This problem asks for the strain along [111] under uniaxial stress that brings the mean nearest-neighbour distance of PbTe (rock salt) to 3.286 Å, within 0.001 Å. Each run is a PBE calculation in CP2K. Only the settings -1.5, -0.75, 0, +0.75 and +1.5 % are available for the runs.

The initial calculation at 0 % yields 3.292 Å. It is known that stretching a crystal usually moves its atoms apart. As the value so far is too high, the next setting lies on the side this indicates, and the run at -0.75 % gives 3.289 Å. A straight line through the last two runs reaches the target at about -1.50 %. The nearest available setting is -1.5 %, which gives 3.287 Å. This lies within the tolerance of the target value, and no further runs are needed.